We look for the biaxial strain in the (110) plane that brings the in-plane stress of Sr2NbRuO6 (P4/mmm) to 4.160 GPa within 0.500 GPa, calculating with PBE in VASP. Within this protocol, a run can be made at each of -1.6, -0.8, +0.8 and +1.6 %, and at no setting outside this list.

We begin at -0.8 %, which yields -2.516 GPa. The present result is too low, and more stretching needs more tensile stress. This points to +0.8 % as the next setting. There the value comes out at 2.311 GPa.

The last two runs, joined by a straight line, point to roughly +1.41 %. The closest setting that can be used is +1.6 %, and it yields 4.480 GPa. This value satisfies the tolerance, so the protocol stops at this point.